In this example, runs with r2SCAN in VASP 6.6.1 are made at different settings of strain along [0001] under uniaxial stress until the minimum optical phonon frequency of HfB2 (P6/mmm) lies within 1.00 cm⁻¹ of 440.03 cm⁻¹. For this question, the available settings are 0, +1, +2 and +3 % only.

A first calculation at 0 % gives 447.48 cm⁻¹. An extreme setting was used first, and the value it produced is above the target. Because no setting lies further out, the search proceeds inward to +2 %, which gives 433.22 cm⁻¹.

From a linear estimate based on the last two runs, the target should be reached at roughly +1.0 %. The nearest available setting is +1 %, so the next run is made there. It gives 440.38 cm⁻¹. This meets the target of 440.03 cm⁻¹ within the tolerance. The search is complete.